The question addressed here is what strain along [0001] under uniaxial stress gives ZnBeTeSe (R3m) a phonon-limited electron mobility at 300 K across the stress of 789.72 cm²/(V s), allowing a deviation of 3.00 cm²/(V s). It is answered by calculations with PBEsol in Quantum ESPRESSO. For the mobility, the bands were fitted to HSE06 in VASP, and the electron–phonon couplings come from a GGA in Quantum ESPRESSO. Calculations are available only at 0, +1, +2 and +3 %.

A first calculation at 0 % gives a value of 826.85 cm²/(V s). The value from the first run, taken at an end of the range, was too high. Since the search cannot go further in that direction, it proceeds to +1 %, where the value is 813.56 cm²/(V s). A linear estimate from the last two results places the target near +2.8 %, so the next run is made at +3 %, yielding 767.23 cm²/(V s). Fitting a straight line to the two most recent points suggests about +2.0 %. The closest setting that can be used is +2 %, where the result is 791.56 cm²/(V s). As this lies within the tolerance around the target value, 789.72 cm²/(V s), the search stops here after four runs.